A crystal with the wanted defect formation energy among point defects in crystals that contain molybdenum

Which of 9 point defects in crystals that contain molybdenum has a defect formation energy of 3.56 eV, to within 0.05 eV? I answer it with r2SCAN+rVV10 in VASP, one candidate after another. The maximum shift of a host atom of each candidate is known from earlier calculations and appears in the table below.

| candidate | crystal structure | defect | max. shift of a host atom (Å) |
|---|---|---|---|
| Mo4Te4Se3S | Pm | Se vacancy (site 3 of 3), cell of 23 atoms | 0.073 |
| TiMoTe4 | P-6m2 | Mo vacancy, cell of 23 atoms | 0.049 |
| MoTeSe | P6_3mc | Se vacancy, cell of 23 atoms | 0.049 |
| MoSeS | P-6m2 | S vacancy, cell of 23 atoms | 0.060 |
| TaW2MoSe8 | Pmm2 | W-on-Se antisite (site 1 of 4), cell of 24 atoms | 0.099 |
| WMoTeSe3 | P3m1 | W-on-Se antisite (site 3 of 3), cell of 24 atoms | 0.143 |
| Mo4Te6SeS | P3m1 | S-on-Mo antisite (site 4 of 4), cell of 36 atoms | 0.336 |
| MoTe2 | P6_3/mmc | Te interstitial, cell of 25 atoms | 0.412 |
| WMo3Te6Se2 | P3m1 | Se-on-Te antisite (site 5 of 6), cell of 36 atoms | 0.076 |

Among point defects in crystals that contain molybdenum, a larger maximum shift of a host atom mostly goes with a higher defect formation energy, according to earlier results. That guides which candidate I try. The first candidate is the W-on-Se antisite in WMoTeSe3, with a defect formation energy of 6.11 eV. Too high, so I move to a smaller maximum shift of a host atom. The Mo vacancy in TiMoTe4 has 0.049 Å and comes out at 3.31 eV. From the last two results, a straight line gives about 0.057 Å for the maximum shift of a host atom. I take the S vacancy in MoSeS (0.060 Å), the nearest candidate left, and get 3.56 eV. This lies within the tolerance, so the search ends with this crystal after three runs.